This section determines the share of In replaced by Sn at which the distance to the site's neighbours of In4Sb3As (P-43m) reaches 2.82 Å, within 0.01 Å. The question is answered by calculations with r2SCAN in VASP. The set of permitted settings comprises 0, 6.25, 12.5 and 25 % and nothing beyond these.

The starting point is 12.5 %, which gives 2.84 Å.
The value exceeds the target, but one run gives no indication of the direction to take. A second run at 6.25 % gives 2.82 Å.
This agrees with the target within the tolerance, so no further calculation is required.